Which of 8 films with (100) faces that contain bromine has an ionisation energy of 5.317 eV, within 0.050 eV, is examined here with PBEsol in VASP, the ionisation energy being calculated for one candidate at a time. The following table lists the candidates together with their mean nearest-neighbour distance, taken from earlier calculations.

\begin{tabular}{lrrr}
\hline
candidate & crystal structure & film & mean nearest-neighbour distance (Å) \\
\hline
CsSrBr3(100) & Pnma & 8.4 Å & 3.04 \\
In2PBr(100) & Pmn2\_1 & 4.1 Å & 2.63 \\
CsPbBr3(100) & I4/mcm & 8.1 Å & 3.00 \\
LiSbBr2F2(100) & Pmn2\_1 & 5.9 Å & 2.17 \\
Ag5Br2Cl3(100) & Immm & 7.8 Å & 2.61 \\
LiCuBr2(100) & Pmn2\_1 & 6.0 Å & 2.40 \\
Na5Br2Cl3(100) & C2/m & 18.2 Å & 2.78 \\
Cs2SnBrCl5(100) & I4mm & 14.8 Å & 2.72 \\
\hline
\end{tabular}

Earlier results for films with (100) faces that contain bromine show that those with a larger mean nearest-neighbour distance mostly have a higher ionisation energy. This trend was used to guide the choice of candidates.

Calculation of Ag5Br2Cl3(100) as the first candidate yields 5.640 eV.

This result is too high, so a crystal with a smaller mean nearest-neighbour distance is taken next: LiCuBr2(100), with a mean nearest-neighbour distance of 2.40 Å. It gives 5.300 eV.

This crystal is therefore the one that was sought, and the search was concluded after two runs.